The goal is a mean nearest-neighbour distance of 1.849 Å for AlN (zinc blende), within 0.002 Å, by adjusting the thickness of a film with (110) faces. The runs below were done with PBEsol in GPAW. Of all the settings one might want, only 6.2, 7.7, 9.3 and 10.8 Å can actually be computed.

I started at 6.2 Å, which gives 1.830 Å.

At an end of the range, the first value was too low. There is nothing further out to try, so the search steps inward to 9.3 Å, where the value is 1.852 Å.

The target lies between the results at 6.2 Å and 9.3 Å, so the next run is at 7.7 Å, between the two. It gives 1.848 Å.

That falls within the tolerance around the target, which ends the search.